We search 10 crystals that contain lanthanum for a bulk modulus of 64 GPa. The tolerance is 5 GPa. Candidates are calculated one after the other with r2SCAN in the unnamed code.

Earlier calculations give the volume per atom of each candidate:

| candidate | structure | volume per atom (Å³) |
|---|---|---|
| LaSe | rock salt | 28.47 |
| LaGa3 | Cu3Au type | 22.02 |
| La2MnNiO6 | R-3 | 11.54 |
| La4MgZn3 | Im-3m | 27.50 |
| LaAg | CsCl type | 27.79 |
| Ba2LaSbO6 | R-3 | 16.16 |
| LaZnSbSe | P4/nmm | 26.52 |
| BaLaZr2O6 | Fm-3m | 14.61 |
| La4Sn3PbO4 | I4mm | 23.68 |
| La3YN | Pm-3m | 28.78 |

This trend holds for crystals that contain lanthanum in earlier results: a larger volume per atom mostly means a lower bulk modulus. It guides the next choice.

A first calculation, for Ba2LaSbO6, gives 128 GPa. Too high, so a crystal with a larger volume per atom is tried: La4Sn3PbO4, at 23.68 Å³, which gives 64 GPa. This crystal is the one sought, and the search stops.